# Selecting from crystals of space group I4/mmm by density

Which of the 16 crystals of space group I4/mmm reaches a density of 7.047 g/cm³, within 0.400 g/cm³? To answer this, PBEsol calculations in SIESTA are run for one candidate at a time. Each candidate's mean atomic mass, known beforehand, appears in the table below.

\begin{tabular}{lr}
\hline
candidate & mean atomic mass (u) \\
\hline
HfAu2 & 190.81 \\
Ca3Zr2O7 & 34.56 \\
CsV2P2 & 59.35 \\
V2In & 72.23 \\
Ba2HfO4 & 73.88 \\
Ba2TiO4 & 55.22 \\
Ag & 107.87 \\
BaAg2As2 & 100.58 \\
Sr3Cr2Br2O5 & 50.55 \\
Ba2ZrO4 & 61.41 \\
Hf2TiC3 & 73.48 \\
YNi2P2 & 53.65 \\
PtRh3 & 125.95 \\
MoGe2 & 80.40 \\
YNi2B2C & 39.99 \\
InS & 73.44 \\
\hline
\end{tabular}

For crystals of space group I4/mmm, earlier results point to a link: a higher mean atomic mass usually comes with a higher density. The search uses this as a guide.

The search opens with Ba2ZrO4, which gives 6.110 g/cm³.

Since the result is below the target, the next candidate has a higher mean atomic mass. The choice is InS (73.44 u), which gives 4.201 g/cm³.

The result for InS moved away from the target, against the rule of thumb, so the mean atomic mass is not all that counts. The search continues. Since the result is below the target, the next candidate has a higher mean atomic mass. The choice is BaAg2As2 (100.58 u), which gives 7.286 g/cm³.

Here the search stops, since this crystal meets the target within the tolerance.